### Search over pressure for a target lattice parameter c of Ti3VSi4 (Pm)

At which pressure does the lattice parameter c of Ti3VSi4 (Pm) reach 6.28 Å, within 0.01 Å? PBE calculations in SIESTA 5.4.2 are used to find out. Runs are restricted to 0, 5, 10, 15 and 20 GPa, with no intermediate settings possible.

At 0 GPa, the first calculation yields 6.44 Å.

The current value is too high. It is known that pressure usually shortens the lattice parameters. Accordingly, 10 GPa comes next and yields 6.28 Å.

The tolerance is met, and the search concludes.